Which of these 13 films that contain silicon has an ionisation energy of 6.15 eV, within 0.10 eV? Each candidate is calculated in turn, with HSE06 in the unnamed plane-wave code. We start from known values. Earlier calculations give the following band gap for the candidates:

```json
[
  {"candidate": "Ag2SiSe3(010)", "crystal structure": "Cmc2_1", "film": "10.8 Å", "band gap (eV)": 2.08},
  {"candidate": "Sr3SiO(100)", "crystal structure": "Pnma", "film": "14.1 Å", "band gap (eV)": 0.42},
  {"candidate": "CdAg2SiS4(100)", "crystal structure": "I-42m", "film": "8.3 Å", "band gap (eV)": 1.12},
  {"candidate": "AlSiP3(001)", "crystal structure": "Pnma", "film": "9.1 Å", "band gap (eV)": 0.83},
  {"candidate": "Cu2SiS3(110)", "crystal structure": "Cmc2_1", "film": "5.4 Å", "band gap (eV)": 2.13},
  {"candidate": "ZnSiO3(11-20)", "crystal structure": "R-3", "film": "4.8 Å", "band gap (eV)": 4.56},
  {"candidate": "Cd2SiSnP4(100)", "crystal structure": "I-4", "film": "14.4 Å", "band gap (eV)": 1.56},
  {"candidate": "Ag2SiTe3(010)", "crystal structure": "Cmc2_1", "film": "11.4 Å", "band gap (eV)": 1.50},
  {"candidate": "CdSiP2(110)", "crystal structure": "I-42d", "film": "10.0 Å", "band gap (eV)": 1.73},
  {"candidate": "SiO2(101)", "crystal structure": "P4_12_12", "film": "12.3 Å", "band gap (eV)": 7.33},
  {"candidate": "SrCu2SiS4(100)", "crystal structure": "I-42m", "film": "12.3 Å", "band gap (eV)": 2.61},
  {"candidate": "MgSiO3(110)", "crystal structure": "Cmcm", "film": "7.7 Å", "band gap (eV)": 4.50},
  {"candidate": "CdSiN2(010)", "crystal structure": "Pna2_1", "film": "13.3 Å", "band gap (eV)": 2.64}
]
```

For films that contain silicon, a larger band gap mostly goes with a higher ionisation energy. We use this to pick the next candidate. Start with Ag2SiSe3(010). Result: 5.96 eV. Too low. Next comes a crystal with a larger band gap, Cu2SiS3(110) (2.13 eV). Result: 6.15 eV. This is the crystal that was sought.